**Lattice parameter c of PdTe2 (CdI2 type) as a function of share of Te replaced by I**

At which share of Te replaced by I does the lattice parameter c of PdTe2 (CdI2 type) equal 5.18 Å, within 0.01 Å? PBEsol calculations in the unnamed plane-wave code are used to answer this. Runs are available at 0, 5.56, 8.33 and 16.67 % and at no intermediate or further settings.

The first calculation is done at 5.56 % and gives 5.10 Å. The first value is under the target. To find which way to go, 16.67 % is tried next, which gives 5.19 Å. Since this is close enough to 5.18 Å, the search is complete.